Searching crystals that contain germanium for a target minimum direct gap

Among 9 crystals that contain germanium, the workflow searches for one with a minimum direct gap of 0.272 eV within 0.060 eV. The minimum direct gap is obtained from optB86b-vdW calculations in VASP, one candidate at a time. The crystal structures used here were relaxed beforehand with PBE. The following table gives the mean atomic mass of every candidate, which is known in advance.

```
candidate,structure,mean atomic mass (u)
Ge2SiN4,I-42d,32.77
Si2Ge,C2/m,42.93
Si2GeN4,Imma,26.40
GeTe4C,Cc,99.17
Sc2GeTe3Se,Imm2,89.19
SiGe,Pmma,50.36
ZnGeP2,I-42d,49.99
Ge2SnTe3,I4/mmm,107.80
Si5Ge3,Pm,44.79
```

Earlier results for crystals that contain germanium show that those with a higher mean atomic mass mostly have a smaller minimum direct gap. The next candidate is chosen with this in mind.

The search begins with Ge2SiN4, which gives 2.437 eV. Since the value is too high, a candidate with a higher mean atomic mass is chosen next. This is Ge2SnTe3, whose mean atomic mass is 107.80 u, and its result is 0.267 eV. The search is complete after two runs, because this crystal matches the target within the tolerance.